This memo describes a search for the biaxial strain in the (010) plane at which Pb2TeSe (Pm) has a density of 8.319 g/cm³, within 0.030 g/cm³. Each run is a calculation with r2SCAN in VASP 6.6.1. Runs are possible at -3, -1.5, 0, +1.5 and +3 % and at no other setting.

The first run, at 0 %, gives 7.977 g/cm³.

So far the result is too low. It is known that stretching a crystal usually lowers its density, and this points to -3 % as the next setting. That run gives 8.308 g/cm³.

That result is close enough to 8.319 g/cm³, and the search stops.